Calculations with PBE+D3(BJ) in Quantum ESPRESSO are used to find the biaxial strain in the (010) plane that brings the density of P (Cmce) to 2.931 g/cm³ within 0.006 g/cm³. Only the following settings can be evaluated: -0.5, 0, +0.5 and +1 %.

A first calculation at 0 % yields 2.920 g/cm³. The value so far is too low. Since stretching a crystal usually lowers its density, the next run uses −0.5 %, which gives 2.949 g/cm³. The neighbouring settings −0.5 % and 0 % give results on either side of 2.931 g/cm³, and both miss the tolerance. The best available setting is therefore 0 %, with 2.920 g/cm³. On a straight line between the two results, the target corresponds to about −0.19 %.